We look for the share of Ag replaced by Au at which AgHgTeI (Pmma) has a band gap of 0.18 eV, within 0.05 eV, and run PBEsol calculations in VASP 6.6.1 to find it. We can run the calculations only at 0, 25, 50, 75 and 100 %.

Our first run uses 50 % and returns 0.58 eV. Since the value is too high and one point gives no direction, we add a run at 75 %, which yields 0.43 eV. The direction is right but the step falls short. A run at 100 % gives 0.17 eV. That is close enough to the target of 0.18 eV, and the search ends. Interpolation between the runs places an exact 0.18 eV at roughly 99.0 %.

The table below lists every run described above, in the order we made them.

| share replaced (%) | band gap (eV) |
|---|---|
| 50 | 0.58 |
| 75 | 0.43 |
| 100 | 0.17 |